### Searching crystals of space group P6_3/mmc for a chosen maximum zone-centre phonon frequency without LO shift

Which of 15 crystals of space group P6_3/mmc has a maximum zone-centre phonon frequency without LO shift of 710.4 cm⁻¹, within 40.0 cm⁻¹? We calculate the maximum zone-centre phonon frequency without LO shift with MACE-MPA-0 in MACE, one candidate at a time. The table below collects the volume per atom of the candidates, taken from earlier calculations.

```
candidate	volume per atom (Å³)
NaGaO2	12.73
VCoGe	12.37
CoCuSn	14.46
LaC6	10.82
Li3As	16.30
CaAuAs	22.72
Nb2PC	13.72
RbGaTe2	32.81
Ti2InGe	19.18
Ti2In	18.52
Zn4Ga2O7	11.73
Mg2AlInO5	11.72
LiCuH2	7.59
AlW4C3	11.73
TaSn	27.14
```

For crystals of space group P6_3/mmc, a larger volume per atom has mostly gone together with a lower maximum zone-centre phonon frequency without LO shift in earlier results, and this helps us decide which candidate to try. First, we calculate NaGaO2. The result is 643.9 cm⁻¹. The value falls short of the target, so we go to a smaller volume per atom. For Mg2AlInO5 (volume per atom 11.72 Å³), the result is 699.5 cm⁻¹. The search ends here, as this crystal matches what we were looking for.